**Selection of a crystal of prescribed band gap from crystals of space group Pnnm**

Which of 13 crystals of space group Pnnm has a band gap of 2.02 eV (tolerance 0.10 eV)? Candidates are evaluated sequentially with PBEsol in the unnamed code. Prior values of mean atomic mass for every candidate are given in the table below.

```
candidate  mean atomic mass (u)
RuAs2                     83.64
B                         10.81
NiSb2                    100.74
FeSb2                     99.79
FeAs2                     68.56
W2C                      126.56
InS                       73.44
AlHO2                     15.00
OsSb2                    144.58
InHO2                     36.96
ZnF2                      34.46
CoTe2                    104.71
FeP2                      39.26
```

Previous results for crystals of space group Pnnm establish a tendency for the band gap to be smaller where the mean atomic mass is higher. The search makes use of this.

Starting with FeAs2, the band gap is 0.25 eV. The last value lies below the target. Moving to a lower mean atomic mass, ZnF2 (34.46 u) is calculated, and 3.45 eV is obtained. Linear estimate: mean atomic mass of about 49.70 u. Among the remaining candidates, FeP2 (39.26 u) is nearest and yields 0.41 eV. The result is too low. Next is a crystal with a lower mean atomic mass: InHO2, with 36.96 u. It gives 1.98 eV. This crystal is therefore identified as the one sought, and no further candidates are examined.